For SiO2 (Ima2), I look for the biaxial strain in the (001) plane at which the mean nearest-neighbour distance comes to 1.6318 Å, within 0.0008 Å, using Tersoff in LAMMPS 22 Jul 2025. I can run the calculations at -3.6, -2.4, -1.2 and 0 % and at no other settings.

I start at 0 % and get 1.6365 Å. So far the value comes out too high. I choose -1.2 % next because stretching a crystal usually moves its atoms apart, and it gives 1.6313 Å. That is within the tolerance, and the search stops here.